# Worked exercise: screening crystals of 5 elements for a given bulk modulus

The target was a bulk modulus of 85.33 GPa, with a tolerance of 5.00 GPa, and the candidates were 9 crystals of 5 elements. Each run used PET-MAD-S 1.6+D3(BJ) in UPET and covered a single candidate. Earlier calculations had given the volume per atom for every candidate. These values are collected in the following table.

| candidate | structure | volume per atom (Å³) |
|---|---|---|
| Ga3In3Sb2As2P2 | Pmm2 | 26.187 |
| AlGa3In2As5P | P1 | 23.753 |
| BeCu2SiSeS3 | Cm | 16.973 |
| Al2AsPSe4S4 | P2 | 26.335 |
| AlCdAgHgTe4 | I-4 | 32.361 |
| Zn2Cd2TeSe2S | P3 | 25.730 |
| MgZn3Si2Ge2N8 | P1 | 10.781 |
| YAlGa3In3N8 | Pm | 13.443 |
| CdCu4HgSn2Te8 | Amm2 | 29.780 |

Among crystals of 5 elements, earlier results showed that the bulk modulus was mostly lower where the volume per atom was larger. The search followed this trend.

The first candidate was MgZn3Si2Ge2N8, whose bulk modulus came out as 188.09 GPa.

Being too high, the result led to the choice of AlGa3In2As5P, a crystal with a larger volume per atom of 23.753 Å³, which yielded 65.23 GPa.

The value lay below the target, so the search moved to a smaller volume per atom. For BeCu2SiSeS3, with 16.973 Å³, the calculation gave 88.77 GPa.

This crystal met the target within the tolerance, and the search ended after three runs.